## Step by step: choosing the pressure for a wanted band gap in Li4Cd2GeSnS8 (Pm)

Our goal was a band gap of 2.718 eV, within 0.005 eV, for Li4Cd2GeSnS8 (Pm). The question was which pressure gave this, and we found out by calculation with r2SCAN in the unnamed plane-wave code. We restricted ourselves to 0, 0.5, 1 and 2 GPa, because no calculations could be carried out at any other setting.

We began with a run at 0 GPa, which gave 2.612 eV. We had started at one end of the range, and the result there was already too low. Because no setting lay further out on that side, the search could only continue in the other direction. The next run used 1 GPa and returned 2.668 eV. A straight line through the last two runs reached the target at about 1.89 GPa. The nearest setting available was 2 GPa, which gave 2.719 eV. The value lay within the tolerance, and the search was complete after three runs.